Calculations with r2SCAN in VASP are used to find at which pressure the lattice parameter b of Zr2Hf3Ti2Si5 (C2) comes to 8.46 Å, within 0.01 Å. Runs are possible only at 0, 1.5, 3, 4.5 and 6 GPa.

First run: 6 GPa, giving 8.39 Å. The current result is too low. It is known that pressure usually shortens the lattice parameters. This points to 4.5 GPa, which gives 8.42 Å. From a straight line through the last two points, the target lies at about 2.5 GPa. The run at 3 GPa gives 8.46 Å. This is within the tolerance, so the search ends.